At which strain along [0001] under uniaxial stress does the minimum direct gap of MgZnSe2 (R-3m) come to 1.156 eV, within 0.007 eV? We find out with r2SCAN+rVV10 in VASP. All structures are first relaxed with PBEsol. Only then do we compute the values. Our data set gives results at -3.6, -2.4, -1.2 and 0 % only.

We start at -3.6 %. The result is 1.048 eV. With the first run placed at the extreme end of the range and its result too low, the search could only move in one direction. -2.4 % was therefore tried next, giving 1.103 eV. The linear estimate from the last two runs is about -1.2 %. The nearest setting we can use is -1.2 %. The result is 1.154 eV. That is close enough to 1.156 eV, and we stop here after three runs.

Each run from the steps above has one row in the table. The rows follow the order of the runs.

```
strain (%)	minimum direct gap (eV)
-3.6	1.048
-2.4	1.103
-1.2	1.154
```